We want to find, among 10 elemental crystals, a crystal with a quasiparticle mass enhancement of 1.25, allowing 0.01 either way. The quasiparticle mass enhancement is calculated for one candidate after another with PBEsol+DMFT in w2dynamics. The geometry of each crystal comes from an earlier relaxation with r2SCAN, a separate method. The calculations assume a paramagnet at 600 K. The following table collects the maximum lasting d-shell moment of each candidate from earlier calculations.

| candidate | structure | max. lasting moment of a d shell (μB) |
|---|---|---|
| Rh | P6_3/mmc | 0.1 |
| Nb | hcp | 0.1 |
| Cr | bcc | 0.1 |
| Rh | hcp | 0.2 |
| Mo | fcc | 0.1 |
| Ti | bcc | 0.4 |
| Ru | Fmm2 | 0.1 |
| Mo | Fddd | 0.0 |
| Ti | Ibam | 0.2 |
| Pd | fcc | 0.1 |

Among elemental crystals, earlier results show that the quasiparticle mass enhancement is mostly larger when the maximum lasting d-shell moment is larger. This guides our choice of candidate.

First up is Mo (Fddd), for which we obtain 1.11.

To bring the value up toward the target, we try Rh (hcp), with a larger maximum lasting d-shell moment of 0.2 μB. The result is 1.25.

This crystal matches the target closely enough, and the search is complete.